**Tuning the volume per atom of Ti2Ta3WN6 (P3) by biaxial strain in the (0001) plane**

At what biaxial strain in the (0001) plane does Ti2Ta3WN6 (P3) have a volume per atom of 11.19 Å³, within 0.04 Å³? PBE runs in VASP are used to find out. At -1.2, 0, +1.2 and +2.4 % a run is possible, and at no other setting.

Starting at +1.2 % yields 11.33 Å³.

Because stretching a crystal usually gives it more volume, a value that is too high calls for a move toward −1.2 %. There the result is 10.91 Å³.

The last two results, joined by a straight line, point to about +0.4 %. At 0 %, the closest setting, the value is 11.11 Å³.

With 0 % and +1.2 % adjacent and the target of 11.19 Å³ between their results, the search can go no further. Each misses the tolerance. The closer one is 0 %, giving 11.11 Å³. A line through both results meets the target at about +0.4 %.

All runs described above are listed below in the order they were made.

```
strain (%),volume per atom (Å³)
1.2,11.33
-1.2,10.91
0,11.11
```